## Search for the share of B replaced by Ga at which InBSb2 (P3m1) reaches a given lattice parameter c

For InBSb2 (P3m1), the share of B replaced by Ga is varied until the lattice parameter c comes to 7.067 Å within 0.006 Å. Runs use SIESTA 5.4.2 with LDA. Runs are possible only at 0, 25, 50, 75 and 100 %.

The search starts at 25 % with a result of 7.082 Å. This is too high, and one run does not show which way to go, so a second run is made at 0 %. It gives 7.066 Å. That is close enough to 7.067 Å, and no further runs are made. Interpolated setting for exactly 7.067 Å: about 1.6 %.